## Search among crystals with the Heusler structure for a set maximum zone-centre phonon frequency without LO shift

Which of these 14 crystals with the Heusler structure has a maximum zone-centre phonon frequency without LO shift of 142.05 cm⁻¹, within 8.00 cm⁻¹? We calculate the maximum zone-centre phonon frequency without LO shift one candidate at a time, using SevenNet-0 in SevenNet. The search starts from the known mean atomic mass of each crystal, listed here.

| candidate | mean atomic mass (u) |
|---|---|
| Al2CoPt | 77 |
| GaPt2W | 161 |
| NaTl2Bi | 160 |
| RbTl2Bi | 176 |
| BeAgPt2 | 127 |
| CuAu2Sn | 144 |
| AlFe2W | 81 |
| KTl2Bi | 164 |
| TaWMo2 | 139 |
| LiGa2Au | 86 |
| ZnCo2Ge | 64 |
| LiIn2Ru | 84 |
| FeCo2Ge | 62 |
| Al2CoIr | 76 |

Earlier results on crystals with the Heusler structure are used here. In that group, the maximum zone-centre phonon frequency without LO shift is mostly lower where the mean atomic mass is higher. CuAu2Sn is calculated first and gives 102.47 cm⁻¹. Too low. We choose BeAgPt2, with a lower mean atomic mass of 127 u. It gives 221.36 cm⁻¹. Linear estimate from the last two results: mean atomic mass near 138 u. Closest remaining candidate: TaWMo2, at 139 u. Result: 141.54 cm⁻¹. This is the crystal that was looked for. The search ends after three runs.